### On the biaxial strain in the (001) plane required for a chosen minimum direct gap in Si3SnO8 (P2/m)

At which biaxial strain in the (001) plane does the minimum direct gap of Si3SnO8 (P2/m) come to 3.032 eV, within 0.020 eV? This question is addressed by PBE calculations performed with SIESTA 5.4.2. Structural relaxation was carried out beforehand at the PBEsol level. The search is restricted to the discrete settings -1.6, -0.8, 0, +0.8 and +1.6 %.

At +0.8 %, the first run returns 2.775 eV. As the result lies below the target and the direction of change is not yet known, a second calculation is carried out at +1.6 %. It gives 2.698 eV. The last two runs, joined by a straight line, indicate a setting of about −1.87 %. The nearest available choice is −1.6 %, returning 3.029 eV. With 3.029 eV at −1.6 %, the target is met after three runs.

The table below collects every run reported here, in the sequence in which it was performed.

| strain (%) | minimum direct gap (eV) |
|---|---|
| 0.8 | 2.775 |
| 1.6 | 2.698 |
| −1.6 | 3.029 |